For SnS (Pnma), which share of S replaced by Se gives a band gap of 0.982 eV within 0.010 eV? Calculations with HSE06 in VASP 6.6.1 answer this. Before these calculations, the structures were relaxed with rev-vdW-DF2. The run grid is fixed at 0, 37.5, 62.5, 87.5 and 100 %. Points between these settings cannot be run.

We begin at 62.5 % and get 1.132 eV.

Too high, and one point cannot show the trend. Second run at 87.5 %: 1.039 eV.

Moving the right way, but not yet there. Next run: 100 %. It gives 0.987 eV.

This is within the tolerance. The search ends after three runs.